This entry seeks a crystal with an ionisation energy of 7.596 eV, within 0.100 eV, among 16 films that contain aluminium. Each candidate is calculated in turn with PBE, using Quantum ESPRESSO. The calculations start from structures relaxed beforehand with PBEsol.

The band gap of each candidate is known from earlier calculations and is listed below.

```
candidate,crystal structure,film,band gap (eV)
AlF3(10-10),R-3c,7.1 Å,6.066
TaAlO4(100),C2/m,11.6 Å,4.030
Al5Sb3As2(100),I-4m2,8.5 Å,0.700
AlInAsP(11-20),R3m,8.1 Å,1.300
Sc2AlN3(100),C2/m,9.2 Å,0.831
ScAlIn2N4(110),–,"9 Å, Al at the surface",0.202
Al7Sb2As5(110),–,"14 Å, Sb at the surface",0.281
AlP(110),zinc blende,11.6 Å,1.247
Al3BiAs2(100),I-4m2,8.3 Å,0.398
Al2InN3(10-10),–,"8 Å, In at the surface",0.542
LaAlH6(11-20),R-3m,12.9 Å,2.310
Al3P2N(110),–,"12 Å, N at the surface",0.594
LiAlO2(001),P4_12_12,14.1 Å,3.942
AlGaInN3(010),Cm,14.7 Å,1.266
AlGaPN(11-20),P3m1,7.0 Å,1.141
Al2SbAs(11-20),R3m,8.4 Å,0.847
```

Among films that contain aluminium, a larger band gap has mostly gone with a higher ionisation energy in earlier results, and the choice is guided by this.

The first candidate is Al3P2N(110), with an ionisation energy of 4.799 eV. The value lies below the target, so LiAlO2(001), whose band gap of 3.942 eV is larger, is calculated next, giving 6.302 eV. With the result below the target, AlF3(10-10) follows, having a band gap of 6.066 eV, which is larger. Its result is 9.772 eV. With the result above the target, TaAlO4(100) follows, having a band gap of 4.030 eV, which is smaller. Its result is 7.634 eV. The result falls within the tolerance of the target, so this is the crystal being sought.